At which pressure does the volume per atom of RbPbI2Br (P4/mmm) reach 44.293 Å³, give or take 0.300 Å³? Calculations with PBE in ABINIT 10.8.3 can answer that. The choice is limited to the settings that can actually be calculated, namely 0, 1, 2 and 3 GPa.

The search opens at 0 GPa, with a result of 48.901 Å³. Physics gives a clear hint here, since pressure lowers the volume per atom. As the value so far is too high, the next step is 1 GPa, which yields 46.292 Å³. The linear estimate from the last two runs is about 1.8 GPa. The nearest setting to that is 2 GPa, and the run there gives 44.298 Å³. With this result inside the tolerance, the search is complete after three runs.